Using r2SCAN in the unnamed plane-wave code, we calculate the maximum atomic spin moment of 9 crystals that contain nickel, one at a time, until we find one at 0.61 μB within 0.05 μB. Before these calculations, all structures were relaxed with PBEsol.

From earlier calculations, we already know the density of states near the Fermi level of each candidate. The table below lists these values.

| candidate | DOS within 0.2 eV of the Fermi level (states/eV per atom) |
|---|---|
| Fe4CoNiPt2 (Cm) | 0.681 |
| Fe2CoNi2 (I4/mmm) | 0.772 |
| Co3Ni4Pt (P2/m) | 0.860 |
| Fe2Ni3Ru3 (Pmmm) | 0.785 |
| MnNi2Sn (Heusler) | 0.508 |
| Fe2Ni (Immm) | 0.651 |
| FeCo3Ni3Pt (P-4m2) | 0.770 |
| NiAg (I4_1/amd) | 1.006 |
| AlCo3Ni4 (P2/m) | 0.876 |

Earlier results show that, for crystals that contain nickel, the maximum atomic spin moment is mostly smaller where the density of states near the Fermi level is higher. This is the rule we use to pick candidates. The search opens with Fe4CoNiPt2, whose calculated maximum atomic spin moment is 3.13 μB. The value lies above the target, so we turn to NiAg, whose density of states near the Fermi level of 1.006 states/eV per atom is higher. It comes out at 0.60 μB. That makes this crystal the one we wanted, and the search is done.